At which strain along [110] under uniaxial stress does the density of NaGe5 (P-42_1m) reach 5.148 g/cm³, within 0.007 g/cm³? We answer this with PBEsol calculations in GPAW 26.7.0. The calculations cover only the settings -2, -1, 0, +1 and +2 %.

At -1 %, the starting point, the calculation yields 5.253 g/cm³. The value so far is too high. Since stretching a crystal usually lowers its density, the next run moves to 0 %, which gives 5.217 g/cm³. A straight line through the last two runs reaches the target at about +1.9 %. The nearest available setting is +2 %, and it gives 5.147 g/cm³. Here the result reaches the target of 5.148 g/cm³ within the tolerance, and the search ends.